# Tuning the mean nearest-neighbour distance of MgH2 (rutile) by pressure

Runs with rev-vdW-DF2 in CP2K 2026.2 search for the pressure that brings the mean nearest-neighbour distance of MgH2 (rutile) to 1.877 Å, within 0.005 Å. The available settings are 0, 2.5, 5 and 7.5 GPa, and nothing in between can be run.

Run one: 0 GPa, giving 1.944 Å. The value so far is too high. Since pressure usually brings the atoms closer together, the next setting is 2.5 GPa. It gives 1.907 Å. By a linear estimate, the target lies near 4.5 GPa. The next run uses the nearest setting, 5 GPa, and returns 1.875 Å. That is within the tolerance of the target, so the search ends.